Calculations with r2SCAN in GPAW, made for one candidate at a time, are used to identify which of 11 crystals of three elements has a band gap of 0.969 eV, within 0.200 eV. The calculations start from structures previously relaxed with PBEsol.

Known values of the mean atomic mass for all candidates appear in the table below.

| candidate | structure | mean atomic mass (u) |
|---|---|---|
| BaNiS3 | P6_3/mmc | 58 |
| NbAsO4 | Pna2_1 | 39 |
| RuWO4 | Cmmm | 58 |
| CuRh2O4 | spinel | 48 |
| GaInSb2 | P3m1 | 107 |
| TiSiO4 | F-43m | 23 |
| Al4SbP3 | P-43m | 40 |
| ScBO3 | R-3c | 21 |
| BaSnS2 | R-3m | 80 |
| ReTeS | F-43m | 115 |
| MgHg2Te3 | P3m1 | 135 |

Among crystals of three elements, a higher mean atomic mass has mostly gone with a smaller band gap in earlier results. The choice of candidate follows this.

Calculation begins with RuWO4, which gives 0.000 eV. Since the result falls short of the target, the next candidate is NbAsO4, with a lower mean atomic mass of 39 u. Its result is 3.177 eV. According to a linear estimate from the last two results, the target corresponds to a mean atomic mass of about 52 u. The nearest remaining candidate is CuRh2O4, at 48 u, which yields 0.000 eV. From a straight line through the two latest points, a mean atomic mass of about 45 u is expected to meet the target. Next comes Al4SbP3, whose mean atomic mass of 40 u is the closest available, with a result of 0.861 eV. That crystal meets the target of 0.969 eV, and the search stops here.